## Searching among crystals of three elements for a wanted effective electron mass

The task is to pick, from 13 crystals of three elements, the one whose effective electron mass is 0.510 mₑ within 0.030 mₑ. We work through the candidates one by one, using rSCAN in GPAW 26.7.0. The structures used here were relaxed beforehand with r2SCAN, another method. From earlier calculations, we already know the band gap of each candidate. They are listed here.

| candidate | structure | band gap (eV) |
|---|---|---|
| TaSbO5 | Pmc2_1 | 2.1 |
| KGeI3 | R3m | 1.3 |
| Cs3AuTe | P6_3/mmc | 2.2 |
| Ga4SbAs3 | Pmm2 | 0.5 |
| Ag3AsO3 | R3c | 2.1 |
| Ge3Sn3N8 | P-6 | 1.2 |
| SnPbO3 | P4mm | 1.9 |
| Ga2CdSe4 | I-4 | 1.9 |
| Sr3WO6 | R-3 | 3.6 |
| Cs3KF4 | Pm-3m | 5.8 |
| Ag3SCl | R3 | 1.0 |
| Ag3SBr | R3 | 0.9 |
| Al4SbAs3 | Pmm2 | 1.2 |

Among crystals of three elements, earlier results show that the effective electron mass is mostly larger when the band gap is larger. This guides our choice of candidate. We start with Ag3SCl. The calculation gives 0.245 mₑ. We are below the target, so we go to SnPbO3, whose band gap of 1.9 eV is larger. This gives 0.277 mₑ. To bring the value up toward the target, we try Cs3AuTe, with a larger band gap of 2.2 eV. The result is 0.582 mₑ. Too high. The next candidate should have a smaller band gap, so we take TaSbO5, at 2.1 eV, and get 0.490 mₑ. This is within the tolerance of the target, so this crystal is the one we were looking for.